# Finding the thickness of a film with (100) faces that gives TiTaSi4 (Amm2) its wanted surface energy

The aim is to find the thickness of a film with (100) faces at which TiTaSi4 (Amm2) attains a surface energy of 2.00 J/m², to within 0.01 J/m². Calculations with PBEsol in the unnamed plane-wave code provide the answer. We restrict the runs to 3.5, 5.3, 7.1 and 8.8 Å, and no intermediate settings are computed.

We begin at 5.3 Å and obtain 2.16 J/m². The first value is too high, but the way down is not yet clear. A run at 8.8 Å gives 2.00 J/m². The search ends at 8.8 Å, where 2.00 J/m² meets the target after two runs.